The aim is to find, among 10 crystals that contain molybdenum, a crystal whose band gap is 1.387 eV to within 0.100 eV. Candidates were calculated one after another using r2SCANh in VASP 6.6.1. The geometries were taken from an earlier relaxation performed with PBE+D3(BJ). The following table gives the previously known mean atomic mass for every candidate.

```
candidate           mean atomic mass (u)
MoTeSe (P-6m2)                       101
Mo4Te2Se3S3 (P3m1)                    81
MoTeSe (P3m1)                        101
TiMoN2F4 (Amm2)                       31
MoO3 (Ama2)                           36
WMoSe4 (P-6m2)                        99
MoSeS (P3m1)                          69
MoSeS (P-3m1)                         69
MoS2 (R3m)                            53
MoGeN2F4 (Amm2)                       34
```

Earlier results for crystals that contain molybdenum show that those with a higher mean atomic mass mostly have a smaller band gap. This tendency guides the choice of the next candidate. The first candidate is MoSeS (P3m1), whose band gap comes out as 0.890 eV. To raise the result, a candidate with a lower mean atomic mass is needed. MoS2, at 53 u, gives 1.359 eV. The result falls within the tolerance, so this crystal is the one that was looked for, and the search ends after two runs.